In this example, the question is at which biaxial strain in the (001) plane the band gap of SiGe2Sn (P-4m2) reaches 0.907 eV, within 0.010 eV. To answer it, we run calculations with PBE0 in VASP. The structures used here were relaxed beforehand with a different method, PBE. You cannot pick any value you like here. Runs are possible at -1, 0, +1 and +2 %, and at no other settings.

To begin, a run at 0 % yields 1.098 eV. That is too high. With only one run, we do not yet know which way to go, so a second run is made at +2 %. It gives 0.912 eV. Here the result matches the target of 0.907 eV within the tolerance, and the search ends.